At which biaxial strain in the (010) plane does GeSnN2 (Ima2) attain an effective hole mass of 0.687 mₑ, within 0.005 mₑ? PBE calculations in GPAW with local orbitals address this. We considered exclusively the values -3, -1.5, 0, +1.5 and +3 %.

At 0 %, the initial calculation yields 0.632 mₑ.

This is too low, and one run does not indicate the direction, so a second run at +3 % follows. It gives 0.685 mₑ. This lies within the tolerance of the target, so the search ends after two runs.